## Volume per atom of Cd2SeS (P3m1) as a function of strain along [0001] under uniaxial stress

Target: a volume per atom of 27.638 Å³ (within 0.010 Å³) for Cd2SeS (P3m1). The strain along [0001] under uniaxial stress is varied and each setting is calculated with PBE in SIESTA. The entries for this crystal cover -1.5, -0.75, 0, +0.75 and +1.5 % and no other settings.

At 0 %, the starting point, the result is 27.500 Å³. The value so far is too low. Since stretching a crystal usually gives it more volume, the next run uses +1.5 %, which gives 27.637 Å³. This value is close enough to 27.638 Å³, so no further runs are needed. Total: two runs.